Choosing the biaxial strain in its plane at which WTe2 (single layer) attains a required film height

We want the biaxial strain in its plane at which WTe2 (single layer) has a film height of 3.599 Å, within 0.004 Å. To find it, runs are made with PBEsol in VASP. Runs are possible at 0, +1, +2 and +3 % and at no other settings.

The search starts at 0 %. The result there is 3.626 Å. With the first setting already at the limit of the range and its result too high, every remaining candidate lies on one side. Next in line is +2 %, with a result of 3.571 Å. From the last two runs, a linear estimate places the target near +1.0 %. The run at +1 %, the nearest available, yields 3.599 Å. The value lies inside the tolerance, so the search finishes with three runs.

Taken together, the runs form the table below, arranged in the order in which they were made.

```
strain (%),height (Å)
0,3.626
2,3.571
1,3.599
```